The question was at which share of Li replaced by Na the mean nearest-neighbour distance of Li2Se (antifluorite) would reach 2.7251 Å, within 0.0200 Å, and we answered it with PBE calculations in the unnamed code. Only the settings 0, 37.5, 50, 87.5 and 100 % are admissible for the calculations.

At 87.5 %, the starting point, the calculation gave 2.8993 Å.

The value was above the target, but a single point did not show the direction, so we tried 50 % next and got 2.8107 Å.

The linear estimate from the last two runs put the target at about 14 %, so we went to 0 %, the nearest available setting. That gave 2.6008 Å.

Joining the last two results with a straight line pointed to about 30 % for the target. The run at 37.5 %, the nearest available setting, gave 2.7216 Å.

That fell inside the tolerance, and we were done after four runs.